At which share of In replaced by Ga does the density of InP (zinc blende) reach 4.42 g/cm³, within 0.03 g/cm³? LDA calculations in CP2K are used to find out. Runs are available only at 0, 25, 50, 75 and 100 %.

Run 1 at 0 %: 4.86 g/cm³. With the first run at an end of the range and its result too high, the remaining candidates lie on one side. 50 % is run next and gives 4.61 g/cm³. The step helped but did not suffice. At 100 %, further along, the result is 4.24 g/cm³. The last two results, joined by a straight line, point to about 76 %. We run the nearest available setting, 75 %, and obtain 4.44 g/cm³. The search is complete after four runs, since this value is within the tolerance.